## Picking a crystal from crystals that contain manganese by its density of states near the Fermi level

Using PBEsol in GPAW, we calculate the density of states near the Fermi level of 10 crystals that contain manganese one by one until a value of 0.91 states/eV per atom, within 0.03 states/eV per atom, turns up.

We start from the mean nearest-neighbour distance of each candidate, known from earlier calculations:

| candidate | mean nearest-neighbour distance (Å) |
|---|---|
| KMnCu3S4 (P-43m) | 2.30 |
| NbMnSi (P-62m) | 2.44 |
| MnHgSeS (P3m1) | 2.45 |
| MnAlCu2 (Heusler) | 2.54 |
| MnIr (CsCl type) | 2.60 |
| SrMn2Sb2 (P-3m1) | 2.73 |
| Mn2FeGe (Ama2) | 2.48 |
| Mn3Zn2Ag (Cmmm) | 2.65 |
| MnCu2SnSe4 (I-42m) | 2.43 |
| MnSi (zinc blende) | 2.30 |

Earlier results for crystals that contain manganese show that those with a larger mean nearest-neighbour distance mostly have a higher density of states near the Fermi level. We use this to guide the choice.

First up is NbMnSi, which gives 0.68 states/eV per atom. That's too low, so next is a crystal with a larger mean nearest-neighbour distance: Mn2FeGe, at 2.48 Å. It gives 0.79 states/eV per atom. From the last two results, a linear estimate places the target at a mean nearest-neighbour distance of about 2.52 Å. Among the candidates left, MnAlCu2 with 2.54 Å is nearest. It gives 0.34 states/eV per atom. The rule of thumb fails for MnAlCu2, whose result moved away from the target. The mean nearest-neighbour distance alone does not settle it, so we keep going. Because the result is too low, SrMn2Sb2 is calculated next. Its mean nearest-neighbour distance of 2.73 Å is larger, and it yields 1.17 states/eV per atom. Following a straight line through the last two points, we look for a mean nearest-neighbour distance near 2.67 Å. That leads to Mn3Zn2Ag (2.65 Å), with a result of 0.91 states/eV per atom. That matches the target within the tolerance. This crystal is the one we were looking for.